The question is which of 11 crystals that contain tellurium has a band gap of 1.4 eV within 0.1 eV. To answer it, we calculate the band gap with LDA in GPAW, taking the candidates one by one. The starting point for these calculations was a set of structures already relaxed with r2SCAN. As a guide, the following table gives the known mean atomic mass of each candidate.

\begin{tabular}{lrr}
\hline
candidate & structure & mean atomic mass (u) \\
\hline
Ge3Sb2Te3S3 & Cm & 85.5 \\
Zn5CdTe6 & P31m & 100.4 \\
Sc2GeTe3Se & Imm2 & 89.2 \\
InCu2BTe4 & I-4 & 95.4 \\
PtPbTeSe & P4/mmm & 152.2 \\
ZnTe & wurtzite & 96.5 \\
Cd3TeSeS & Imm2 & 96.0 \\
LaTaTe4 & Cmc2\_1 & 138.4 \\
K6ZnTe4 & P6\_3mc & 73.7 \\
GeBiSbTe4 & C2/m & 130.5 \\
Bi2TeO6 & Cmce & 71.3 \\
\hline
\end{tabular}

For crystals that contain tellurium, earlier results suggest that the mean atomic mass and the band gap tend to move in opposite directions: a higher mean atomic mass mostly comes with a smaller band gap. This helps us choose among the candidates.

The first candidate is LaTaTe4, and the calculation gives a band gap of 0.0 eV.

Since the value is too low, the search turns to a lower mean atomic mass, choosing Bi2TeO6 (71.3 u). It gives 1.4 eV.

With this result inside the tolerance, we have found the crystal we were looking for.